Among 13 crystals of space group R-3c, which has a formation energy of −0.527 eV/atom, within 0.090 eV/atom? We calculate the formation energy for one candidate after another with MACE-MPA-0 in MACE.

Earlier calculations give the following values of mean nearest-neighbour distance for the candidates.

```
candidate  mean nearest-neighbour distance (Å)
LiZn3SbO6                               2.0057
Lu2S3                                   2.6519
AlCl3                                   2.3649
NaNO3                                   1.5052
ScBO3                                   1.5390
Na3AgO2                                 2.1968
AlInSe3                                 2.5812
AgSbO3                                  2.1031
LuAl7Au3                                2.6426
LiTaO3                                  1.9995
Al5Cu                                   2.7675
TaCuO3                                  2.0212
Rh2O3                                   2.0565
```

In earlier results for crystals of space group R-3c, crystals with a larger mean nearest-neighbour distance mostly have a higher formation energy. This rule, which applies to crystals of space group R-3c, directs the search. A first calculation, for TaCuO3, yields a formation energy of −2.144 eV/atom. This is too low, so a crystal with a larger mean nearest-neighbour distance is tried next: Al5Cu, whose mean nearest-neighbour distance is 2.7675 Å. It gives 0.001 eV/atom. Linear estimate from the last two points: a mean nearest-neighbour distance of about 2.5838 Å. The closest remaining candidate is AlInSe3, at 2.5812 Å, which gives −0.528 eV/atom. The search therefore ends with this crystal.